For InAlN2 (R-3m), the task is to tune the shear strain between [1-100] and [0001] until the mean nearest-neighbour distance is 2.1079 Å, within 0.0010 Å. Each setting is calculated with PET-OMAD-S in UPET. The calculations can be done at 0, +1.12, +2.25 and +3.38 % and at no other settings.

The search begins at 0 %, with a result of 2.1346 Å. The first run already used the setting at the end of the range, and its value came out too high. Only settings on one side remain, so the next run used +1.12 %, which gave 2.1255 Å. The last two runs define a straight line that crosses the target at about +3.3 %. At +3.38 %, the closest setting we can use, the result is 2.1072 Å. With 2.1072 Å at +3.38 %, the target is reached, and the search is complete after three runs.